We want to find the share of Sb replaced by Bi at which the mean nearest-neighbour distance of InSb (zinc blende) comes to 2.876 Å, to within 0.003 Å, and use r2SCAN calculations in VASP for this purpose. The calculations can only be run at the following settings: 0, 25, 50, 75 and 100 %.

We start at 100 % and obtain 2.926 Å. Since the first run, made at the end of the range, gave a value that was too high, every setting that could lower it lies on the same side. We take 75 % next and find 2.885 Å.

We continue in the same direction to 25 %, since the last step did not go far enough, and obtain 2.855 Å. Drawing a straight line through the last two results, we expect the target near 60 %. We run the closest available setting, 50 %, and obtain 2.870 Å. Since 50 % and 75 % are adjacent settings and the target of 2.876 Å lies between their results, the search cannot be refined any further. Neither result is within the tolerance. We report 50 % as the closer one, with 2.870 Å. Drawing a straight line between the two results, the target would be reached at about 60 %.